The aim is to determine the biaxial strain in the (001) plane for which GaInAs2 (P-4m2) attains an in-plane stress of 1.3 GPa, within a tolerance of 0.1 GPa. The calculations are carried out in VASP with PBEsol. Calculations are available only at the following settings: -1.5, -0.75, +0.75 and +1.5 %.

The initial setting is +0.75 %, and the corresponding result is 0.6 GPa.

So far the result is too low. It is known that more stretching needs more tensile stress. The search therefore moves to +1.5 %, which yields 1.3 GPa. This value meets the target of 1.3 GPa within the tolerance, which concludes the search.